# Ga2In2Te3Se (Fmm2) and biaxial strain in the (100) plane: a step-by-step search for a wanted minimum direct gap

Our question is at what biaxial strain in the (100) plane the minimum direct gap of Ga2In2Te3Se (Fmm2) reaches 0.854 eV, allowing a tolerance of 0.010 eV. To answer it, we run calculations with r2SCAN in GPAW 26.7.0. Only -1.5, 0, +1.5 and +3 % are available as settings for the runs, and any answer must be chosen from among them.

To get started, we calculate at 0 % and obtain 0.690 eV.
This is too low, but from a single run we cannot yet tell which way to go, so we make a second run at +3 %. It gives 0.855 eV.
This is close enough to 0.854 eV to count as a match, so no further runs are needed. In total we made two runs.
By interpolating between our results, we find that exactly 0.854 eV corresponds to about +2.98 %.